Selection by minimum direct gap from crystals of three elements

For 13 crystals of three elements I look for a minimum direct gap of 2.11 eV, allowing 0.10 eV. The minimum direct gap is calculated in VASP with revTPSS, one candidate after another. Before these calculations I relaxed the crystal structures with a different method, PBEsol.

For every candidate I already have the mean atomic mass, as the following table shows.

| candidate | structure | mean atomic mass (u) |
|---|---|---|
| SrSeO4 | F-43m | 38.4 |
| ZnCd3Se4 | P3m1 | 89.8 |
| ScInN2 | C2/m | 46.9 |
| ZnCd5S6 | P3m1 | 68.3 |
| GaAlN2 | P3m1 | 31.2 |
| K5CuSe3 | P-62m | 55.1 |
| Ca5CdO6 | Cm | 34.1 |
| InAgO2 | R-3m | 63.7 |
| AlBP2 | R3m | 24.9 |
| Si2GeO6 | C222 | 25.0 |
| YNbO4 | P-4m2 | 41.0 |
| SiAs2O7 | P6_3/m | 29.0 |
| CsCu2Cl3 | Cmcm | 61.1 |

I choose candidates with the help of earlier results for crystals of three elements: in these, the mean atomic mass and the minimum direct gap mostly move in opposite directions, so a higher mean atomic mass points to a smaller minimum direct gap.

1. Si2GeO6 comes first and gives 4.96 eV.
2. Since the result lies above the target, I choose a candidate with a higher mean atomic mass. It is ZnCd5S6 (68.3 u), and the result is 1.40 eV.
3. The linear estimate through the last two points is a mean atomic mass of 59.7 u. The nearest candidate still open is CsCu2Cl3, with 61.1 u. The result is 2.11 eV.

With this result the crystal matches the target, and I stop.